The question here is which of 14 point defects in crystals that contain sulfur has a maximum gap near the Fermi level of 0.9 eV, to within 0.1 eV. I calculated the maximum gap near the Fermi level of the candidates one after another with HSE06, using the unnamed plane-wave code. From earlier calculations, I compiled the distance to the site's neighbours of all candidates, as listed below.

| candidate | crystal structure | defect | mean distance to neighbours (Å) |
|---|---|---|---|
| CuCSN | R3m | Sb-doped, cell of 32 atoms | 2.085 |
| MgCu2SiS4 | Pmn2_1 | B-doped, cell of 32 atoms | 1.941 |
| PdS | P4_2/m | Sb-doped, cell of 32 atoms | 2.543 |
| Cu2HgGeS4 | Pmn2_1 | Cd-doped, cell of 32 atoms | 2.552 |
| GeS2 | I-42d | Br-doped, cell of 48 atoms | 2.497 |
| PbS | rock salt | 6.25% Mg | 2.769 |
| Ga2S3 | P6_1 | Al-doped, cell of 30 atoms | 2.268 |
| Mg2AlAgS4 | I-42m | Cu-doped, cell of 40 atoms | 2.334 |
| ScZrAgS4 | Imma | Cl-doped, cell of 28 atoms | 2.767 |
| In2S3 | R-3c | Si-doped, cell of 30 atoms | 2.409 |
| AgCSN | Pnnm | Se-doped, cell of 64 atoms | 1.815 |
| Ag3AsS4 | Pmn2_1 | Te-doped, cell of 32 atoms | 2.709 |
| PtS | P4_2/mmc | Pd-doped, cell of 32 atoms | 2.327 |
| LaGaS2O | Pbcm | As-doped, cell of 40 atoms | 2.338 |

Earlier results for point defects in crystals that contain sulfur show that those with a larger distance to the site's neighbours mostly have a smaller maximum gap near the Fermi level. I used this trend to guide the choice of candidates. I began with Te-doped Ag3AsS4 and found a maximum gap near the Fermi level of 1.3 eV. The value exceeds the target. I therefore chose a candidate with a larger distance to the site's neighbours, namely PbS with 6.25% Mg (2.769 Å), and obtained 0.8 eV. With this result inside the tolerance, I identified this crystal as the one sought.